Target: a maximum gap near the Fermi level of 1.707 eV for GeS2 (I-42d), within 0.030 eV. Variable: share of S replaced by Te. Method: PBEsol in the unnamed code. Only the settings 0, 3.12, 5 and 12.5 % are accessible to the calculations.

The search starts at 3.12 %, which gives 1.774 eV.

The result exceeds the target, and one run gives no direction. The second run, at 12.5 %, yields 1.434 eV.

Fitting a straight line to the last two results puts the target near 5.0 %. The run is made at 5 %, the nearest available setting, and gives 1.696 eV.

This meets the target of 1.707 eV within the tolerance, and the search is complete after three runs.